I want the band gap of Hf2TiSnS8 (single layer) to come to 0.570 eV, within 0.010 eV, and I search for the biaxial strain in its plane that achieves this with PBEsol calculations in VASP 6.6.1. For this exercise, runs are possible at 0, +0.8, +1.6 and +3.2 % only.

At 0 %, the first result is 0.484 eV. Too low on the first run, at a setting that cannot be pushed further: so the remaining candidates all lie on one side. The next run uses +0.8 % and gives 0.541 eV. I moved in the right direction but fell short, so the next run is at +1.6 %, further on. It gives 0.597 eV. I have to stop without a setting that fits. +0.8 % and +1.6 % sit next to each other and bracket 0.570 eV, but each result is outside the tolerance. Of the two, +1.6 % comes closest at 0.597 eV. On a straight line between them, the target would be met at about +1.21 %.